**GeSnTe2 (R-3m): biaxial strain in the (11-20) plane required for a given strain normal to the plane**

The biaxial strain in the (11-20) plane is sought at which the strain normal to the plane of GeSnTe2 (R-3m) comes to 0.7 %, within 0.1 %. The strain normal to the plane is calculated with MACE-MPA-0 in MACE. Restriction: the setting is limited to -2, -1, +1 and +2 %.

First run, at −2 %: 1.5 %. The value so far is too high. Since a crystal that is stretched in a plane usually gets thinner across it, the next setting is −1 %, on the side this indicates. It gives 0.7 %. This is within the tolerance, and the search ends.